The change in volume per atom of 11 point defects in crystals that contain arsenic is calculated one candidate after another with PBE in SIESTA, until one is within 0.2 % of −4.3 %.

For each candidate, the distance to the site's neighbours is already known from earlier calculations and is shown in the table.

```
candidate    crystal structure                      defect  mean distance to neighbours (Å)
BaAgAs                P6_3/mmc  Se-doped, cell of 24 atoms                             2.85
GaIn2As3                 I-4m2                      10% Sn                             2.71
GaIn2SbAs2                P3m1                    12.5% Sn                             2.73
Al3Ga4As7                   Cm  Ge-doped, cell of 28 atoms                             2.58
Ba4MgZnAs4                I222                    12.5% Cs                             3.61
AlGaAsN                   P3m1                     11.1% C                             1.99
In6SbAs5                  P3m1                    5.56% Cd                             2.70
Ga4As3P                     Cm                    12.5% Si                             2.45
Ga3InSb2As2                R3m                     12.5% N                             2.23
Ga3Sb2As                  P3m1  Ge-doped, cell of 24 atoms                             2.52
Ca2Y2As2C                P-6m2                    12.5% Se                             3.02
```

Among point defects in crystals that contain arsenic, a larger distance to the site's neighbours has mostly gone together with a larger change in volume per atom in earlier results, and the choice was made accordingly.

In6SbAs5 with 5.56% Cd is calculated first. Its change in volume per atom is −0.2 %.

The value is above the target, and AlGaAsN with 11.1% C, with a smaller distance to the site's neighbours of 1.99 Å, is tried next. It gives −4.4 %.

This is the crystal being searched for, and the search ends after two runs.